### Band gap of Ba2TiPbO6 (P4/mmm) as a function of pressure

At which pressure does the band gap of Ba2TiPbO6 (P4/mmm) come to 0.27 eV, within 0.02 eV? Runs with PBE in the unnamed plane-wave code were made to find out. Runs were possible only at the following settings: 0, 5, 7.5 and 10 GPa.

The run at 10 GPa came first and gave 0.36 eV. After the first run at an extreme setting gave a value that was too high, the search was limited to settings on one side. The result for 5 GPa was 0.20 eV. A straight line through the last two runs reached the target at about 7.2 GPa. The nearest setting available, 7.5 GPa, gave 0.28 eV. That met the target of 0.27 eV within the tolerance, so the search stopped.